# Dependence of the mean nearest-neighbour distance of VSn2 (P6_422) on strain along [0001] under uniaxial stress

For VSn2 (P6_422), the aim is a mean nearest-neighbour distance of 2.8945 Å within 0.0040 Å, reached by varying the strain along [0001] under uniaxial stress. The runs use PET-OMat-S in UPET. Runs can be carried out at 0, +1.2, +2.4 and +3.6 %, and at no other setting.

Starting at 0 %, the calculation returns 2.8726 Å. Physical reasoning fixes the next step. The present value is too low, and stretching a crystal usually moves its atoms apart, so the search continues with +1.2 %, giving 2.8952 Å. This is within the tolerance, and the search ends after two runs.